## Which of the crystals that contain aluminium has the effective hole mass we want

Which of 15 crystals that contain aluminium has an effective hole mass of 0.524 mₑ, within 0.050 mₑ? To find out, we run LAK calculations in VASP, one candidate per run. Earlier calculations have the band gap for all the candidates, listed below.

```
candidate   structure  band gap (eV)
InAlN2           P3m1            1.6
Al2InSb3         P3m1            1.0
LaScAl2O6         R32            4.3
CaHfAl2O6      P4/mmm            2.7
Al2InAs3         P3m1            1.5
ScAlIn2N4          Cm            1.9
Al2BN3           P3m1            5.2
Al2Ga3InN6       P31m            2.8
AlAs             Pa-3            1.0
AlInAs2         P-4m2            1.4
Sc2Al2InN5       R-3m            2.0
AlGaIn2N4          Cm            1.4
YAl2GaN4           Cm            2.9
Al3InSbAs3       Ima2            1.2
Al3GaSbAs3       Ima2            1.0
```

So for crystals that contain aluminium, earlier results say the band gap and the effective hole mass mostly rise together. A larger band gap tends to mean a larger effective hole mass, and we pick on that basis.

The first candidate is AlAs, and it gives 0.230 mₑ.

The result lies below the target. The next candidate therefore has a larger band gap, namely ScAlIn2N4 at 1.9 eV, and gives 1.435 mₑ.

Taking a straight line through the last two results, the target lands at a band gap near 1.2 eV, so we try Al3InSbAs3, at 1.2 eV, and get 0.248 mₑ.

This undershoots. The search turns to InAlN2, whose band gap is larger at 1.6 eV. The result is 0.546 mₑ.

This is the crystal that meets 0.524 mₑ, and we stop.